Which strain along [010] under uniaxial stress gives BaTiO3 (Amm2) a density of 5.64 g/cm³ within 0.01 g/cm³? Runs with MACE-MPA-0 in MACE answer this. Runs are possible only at 0, +1, +2 and +3 %.

At 0 %: 5.74 g/cm³.

+2 % comes next, because the value is too high and stretching a crystal usually lowers its density. It yields 5.65 g/cm³.

That matches 5.64 g/cm³ within tolerance, and the search stops here, after two runs.